# Longitudinal speed of sound among crystals that contain copper

Among 12 crystals that contain copper, a crystal with a longitudinal speed of sound within 0.05 km/s of 4.37 km/s is sought. Each candidate is calculated in turn with MEAM, using LAMMPS.

The table below gives the known mean atomic mass of every candidate.

| candidate | mean atomic mass (u) |
|---|---|
| Co2Cu (I4/mmm) | 60.5 |
| Cu4Pt (Immm) | 89.9 |
| CoCu (P4/mmm) | 61.2 |
| Cu5Pt (C2/m) | 85.5 |
| CuAg (R-3m) | 85.7 |
| CoCu3 (Pmmm) | 62.4 |
| NiCu (P4/mmm) | 61.1 |
| CoCu3 (Cu3Au type) | 62.4 |
| CoCu2 (I4/mmm) | 62.0 |
| NiCu4 (R-3m) | 62.6 |
| Cu6Pt (C2/m) | 82.3 |
| CoCu (Amm2) | 61.2 |

For crystals that contain copper, earlier results indicate that the longitudinal speed of sound is mostly lower where the mean atomic mass is higher. The choice of candidates follows this.

We start with CoCu3 (Cu3Au type), which gives 5.20 km/s. This lies above the target. With its higher mean atomic mass of 82.3 u, Cu6Pt is calculated next and gives 4.43 km/s. A linear estimate from the last two results places the target near a mean atomic mass of 83.9 u. The closest remaining candidate is Cu5Pt, at 85.5 u, with 4.40 km/s. This result lies within the tolerance, so this crystal is the one looked for.